**Candidate search for a given effective hole mass among crystals that contain arsenic**

Among 10 crystals that contain arsenic, one with an effective hole mass of 0.28 mₑ ± 0.01 mₑ is sought. Each candidate is calculated in turn, using PBEsol in the unnamed plane-wave code.

The minimum direct gap of each candidate is known from earlier calculations:

```
candidate   structure  minimum direct gap (eV)
Al4SbAs3        P-43m                      0.6
CaMg2As2        P-3m1                      1.6
Ba2TaAsO6       Fm-3m                      2.2
AlGa4As3P2      I-4m2                      1.2
Al4Sb3As          R3m                      0.4
Al7As5P2          R3m                      2.1
Al2SbAs           R3m                      0.6
Al4SbAs2P         R3m                      0.7
Al6SbAs3P2       P3m1                      0.5
CaAlAsO        P6_3mc                      2.3
```

Among crystals that contain arsenic, a larger minimum direct gap mostly goes with a larger effective hole mass, according to earlier results. The search uses this.

Starting with Al4SbAs2P, the calculation gives 0.26 mₑ.

That is too low. Next comes a crystal with a larger minimum direct gap: AlGa4As3P2, at 1.2 eV. It gives 0.16 mₑ.

The result for AlGa4As3P2 moved away from the target, against the rule of thumb. Minimum direct gap is not all that counts. The search continues. To bring the value up, the next candidate has a larger minimum direct gap: CaAlAsO (2.3 eV). The result is 0.32 mₑ.

By a linear estimate from the last two results, the target lies at about 2.0 eV in minimum direct gap. Next is Al7As5P2 (2.1 eV): 0.28 mₑ.

With a target of 0.28 mₑ, this crystal meets the criterion, and no further crystals are needed.